This memo tracks a search on AlIn3As4 (Cm). The strain along [100] under uniaxial stress is varied until the mean nearest-neighbour distance is 2.528 Å within 0.001 Å. All runs use PET-MAD-S 1.6+D3(BJ) in UPET. The calculations cover -2, -1, 0, +1 and +2 %. No other settings are available.

Run 1 at 0 % gives 2.534 Å. Current result: too high. From physics, stretching a crystal usually moves its atoms apart. So the search moves to −2 %. Result: 2.523 Å. By a straight line through the last two results, the target lies at about −1.1 %. Closest setting: −1 %. It gives 2.528 Å. This falls within the tolerance, and the search is done.